# Strain along [100] under uniaxial stress as a control parameter for the uniaxial stress of In3Sb2P (Imm2)

The uniaxial stress of In3Sb2P (Imm2) was calculated with MACE at the MACE-MPA-0 level for several values of the strain along [100] under uniaxial stress, until a value of 0.41 GPa was reached within 0.08 GPa. The available settings are restricted to -1.5, -0.75, +0.75 and +1.5 %.

A value of −0.84 GPa resulted from the initial run at −1.5 %.

The value obtained so far was too low. Since more stretching needs more tensile stress, the search moved to +0.75 %, which gave 0.41 GPa. This is within the tolerance, and the search was therefore ended.